The question is this. At which share of Sn replaced by Si does the lattice parameter c of GeSn (Pmma) reach 5.753 Å, within 0.030 Å? We answer it with calculations using LDA in CP2K 2026.2. The available settings are limited to 0, 25, 50, 75 and 100 %. Other settings cannot be computed.

The first run, at 25 %, gives 5.885 Å. That is too high. One run does not show which way to go, so a second run follows at 0 %. It gives 6.047 Å. A linear estimate from the last two runs puts the target at about 45 %. The closest setting we can use is 50 %, and it gives 5.769 Å. This meets the target of 5.753 Å within the tolerance. The search took three runs.